There are 11 crystals of space group P-3m1 that contain gold to choose from, and the target is a mean nearest-neighbour distance of 2.80 Å, within 0.01 Å. Each candidate gets its own r2SCAN calculation in VASP.

The table below lists the mean atomic mass of each candidate, known beforehand.

```
candidate     mean atomic mass (u)
GaAuS2                        82.7
In2AuSb3                     132.0
In2Au9Sn                     176.8
Mg2AlGaAu4                   116.6
LiAuSn2                      110.3
GaAuTe2                      130.5
In3Ag2Au3Pd4                 131.4
InAu2BiO4                     97.7
AlAuTe2                      119.8
BaGa3Au2                     123.4
GaAuSe2                      106.2
```

For crystals of space group P-3m1 that contain gold, earlier calculations suggest that the mean nearest-neighbour distance is mostly larger when the mean atomic mass is higher. The choice of candidates follows that trend.

The search starts with GaAuS2, which gives 2.56 Å. Since the value is below the target, GaAuSe2 follows, its mean atomic mass of 106.2 u being higher. It returns 2.70 Å. The last two points suggest, along a straight line, a mean atomic mass near 123.0 u. Among those left, BaGa3Au2 is closest at 123.4 u, and its result is 2.78 Å. Joining the last two results with a straight line points to a mean atomic mass of roughly 127.7 u. That makes GaAuTe2, with 130.5 u, the next choice. It returns 2.91 Å. After four runs, the search ends without a match. Judging by the results so far and the rule that steered the search, the crystal being sought should have a mean atomic mass between 123.4 u and 130.5 u, yet none of the untried candidates falls in that range. The nearest result came from BaGa3Au2, at 2.78 Å.